Finding a crystal with a set longitudinal speed of sound among crystals that contain oxygen

Which of 12 crystals that contain oxygen has a longitudinal speed of sound of 5.8 km/s, within 0.1 km/s? The search answers this by calculating one candidate at a time with MACE-MPA-0+D3(BJ) in MACE. For each candidate, the volume per atom is already known from previous calculations. The table collects these values.

| candidate | structure | volume per atom (Å³) |
|---|---|---|
| Zn2Al2GaInO8 | C2/m | 10.7 |
| HfSi2GeO8 | P2/m | 9.3 |
| ScInO3 | R3c | 12.4 |
| Lu3YO6 | R3 | 13.6 |
| Zr2HfSiO8 | C222 | 12.9 |
| ScNbSiGeO8 | I-4m2 | 11.1 |
| ZnCdPbO4 | Pmma | 13.8 |
| Ta2Zn2O7 | Fd-3m | 12.3 |
| Mg4SiSnO8 | F-43m | 10.6 |
| SrO | rock salt | 17.1 |
| SiGeSn2O8 | C2 | 16.2 |
| Lu3NbO7 | Pnma | 12.7 |

For crystals that contain oxygen, earlier results link volume per atom and longitudinal speed of sound. A higher value of one mostly comes with a lower value of the other. The choice of candidates follows this.

Lu3NbO7 is calculated first. It gives 5.3 km/s. The target is higher than this. A smaller volume per atom is needed. Ta2Zn2O7, with 12.3 Å³, yields 5.7 km/s. The target of 5.8 km/s is reached within the tolerance. This crystal is the answer, found after two runs.